## Looking through crystals that contain indium for a set value of shear modulus

Which of these 14 crystals that contain indium comes to a shear modulus of 38.4 GPa within 4.0 GPa? Candidates are taken one at a time, with PET-OMAD-S calculations in UPET 0.3.1.

From earlier work, the formation energy of each candidate is as follows.

\begin{tabular}{lr}
\hline
candidate & formation energy (eV/atom) \\
\hline
YSc3InN5 (Cm) & -1.5600 \\
Sc3GaIn3N7 (R3m) & -0.8272 \\
Al5InAs3P3 (P1) & -0.4416 \\
AlIn5Sb4AsN (Pm) & 0.0143 \\
Mg4AlInB12 (Immm) & 0.0113 \\
GaInSb2 (Ima2) & -0.0836 \\
In4BiP3 (P-43m) & -0.0773 \\
Al3InP4 (I-42m) & -0.4740 \\
Al4GaIn2Sb7 (Imm2) & -0.0992 \\
InAu2Sn (P-6m2) & -0.2192 \\
YSc2AlGaIn3N8 (Cm) & -0.7995 \\
InBSb2 (P-4m2) & 0.3581 \\
In2PbP2 (Cmcm) & 0.0186 \\
HfInIrRu (F-43m) & -0.5777 \\
\hline
\end{tabular}

Among crystals that contain indium, a higher formation energy has mostly gone with a lower shear modulus in earlier results. The search uses this as a guide.

A first run on InAu2Sn returns a shear modulus of 22.2 GPa. Below target, hence a candidate with a lower formation energy: Al5InAs3P3, with −0.4416 eV/atom, giving 36.0 GPa. This is the crystal we were looking for, so the search stops here.